The target is a volume per atom of 12.57 Å³ for Sr2MgWO6 (Fm-3m), within 0.03 Å³, and the setting to find is the biaxial strain in the (001) plane. The runs used PET-MAD-S 1.6 in UPET 0.3.1. Runs are possible only at 0, +1.2, +2.4 and +3.6 %.

The first run, at 0 %, gives 12.37 Å³. The value so far is too low. Since stretching a crystal usually gives it more volume, the next run was +2.4 %, which gave 12.79 Å³. A linear estimate through the last two runs gives about +1.1 %. +1.2 % is the nearest setting there, with 12.58 Å³. That is within the tolerance of the target, so the search ends here.